## Looking through crystals of space group F-43m that contain oxygen for the right maximum zone-centre phonon frequency without LO shift

Among 10 crystals of space group F-43m that contain oxygen, I looked for one with a maximum zone-centre phonon frequency without LO shift of 780.82 cm⁻¹, within 10.00 cm⁻¹, calculating one at a time with PBEsol in the unnamed code. For each candidate, the bulk modulus is known from previous calculations:

```
candidate   bulk modulus (GPa)
SiSn6O8                     42
SiGe6O8                     41
SiPb6O8                     36
TiSiO4                     117
BaSrTiNbO6                 183
Mg4SiGeO8                  174
TiNi4SiO8                  208
HfGeO4                      99
SnSiO4                     110
Mg4SiSnO8                  158
```

Among crystals of space group F-43m that contain oxygen, a higher bulk modulus has mostly gone with a lower maximum zone-centre phonon frequency without LO shift in earlier results. That steered which candidate I picked next. I started with HfGeO4, which gave 1010.27 cm⁻¹. With the result too high, TiNi4SiO8 came next because of its higher bulk modulus (208 GPa). It gave 753.06 cm⁻¹. A linear estimate from the last two results gives a bulk modulus of about 196 GPa. The nearest candidate still left was BaSrTiNbO6 (183 GPa), which gave 759.32 cm⁻¹. The last two results, joined by a straight line, point to a bulk modulus of about 97 GPa. Among those left, SnSiO4 is closest with 110 GPa. Its result was 1080.12 cm⁻¹. Drawing a straight line through the last two points suggests a bulk modulus of roughly 178 GPa. The closest remaining candidate is Mg4SiGeO8, at 174 GPa, which gave 778.56 cm⁻¹. That puts it within the tolerance, so I stopped the search with this crystal.